**Matching a wanted electronic permittivity with one of the crystals that contain nitrogen**

To find which of 10 crystals that contain nitrogen has an electronic permittivity of 6.338, within 0.100, we run PBEsol calculations in VASP 6.6.1 on one candidate at a time. From earlier calculations we already know the band gap for each candidate:

```
candidate    structure  band gap (eV)
K2Li2HfTiN4      I-42m           2.06
BeGeN2           I-42d           3.12
HfZnN2        I4_1/amd           0.97
LuSc3N4          P-43m           2.21
ZnSiN2          Pna2_1           3.40
NaTiCuN2         P-4m2           1.11
ZrSi3Ge2N8          C2           1.84
Hf2N2O          I4/mmm           1.84
ZrSi5N8            I-4           3.27
GaAl3N4          Pm-3m           1.79
```

Among crystals that contain nitrogen, a larger band gap mostly goes with a lower electronic permittivity, according to earlier results. This helps us choose. First comes K2Li2HfTiN4: 5.392. That is too low, so the next crystal should have a smaller band gap: GaAl3N4, with 1.79 eV. It gives 5.788. Too low. We pick a crystal with a smaller band gap, NaTiCuN2 (1.11 eV), and get 7.684. The search ends here without a match. From the results so far and the search rule, the crystal we want should have a band gap between 1.11 eV and 1.79 eV, but none of the untried candidates falls in that range. The closest result was that of GaAl3N4, at 5.788.